# Selecting from crystals that contain niobium by effective hole mass

Which of 10 crystals that contain niobium has an effective hole mass of 0.361 mₑ, within 0.060 mₑ? The effective hole mass is calculated for one candidate at a time with PBE in VASP 6.6.1. The crystal structures had been relaxed with PBEsol before these calculations. Earlier calculations provide the minimum direct gap for every candidate. These values are collected below.

```
candidate,structure,minimum direct gap (eV)
Nb2O5,Cmmm,2.03
NbGe2SbO6,Amm2,1.80
NbBiO4,P-4m2,0.87
NbSn2SbO6,Amm2,1.31
Li2TaNbO6,R-3,3.03
NbInO4,Cmmm,2.06
ScNbO4,P-4m2,2.22
NbBiO4,Cmmm,1.28
Li2TaNbO6,P4/m,2.40
YNbO4,P2/c,3.70
```

In crystals that contain niobium, as earlier results show, those with a larger minimum direct gap mostly also have a larger effective hole mass. The search is directed accordingly.

For Li2TaNbO6 (P4/m), the first candidate, the effective hole mass comes out as 1.792 mₑ. The result lies above the target. Moving to a smaller minimum direct gap, we calculate NbBiO4 (Cmmm) (minimum direct gap 1.28 eV) and find 0.346 mₑ. The search thus ends with this crystal, which meets the target within the tolerance.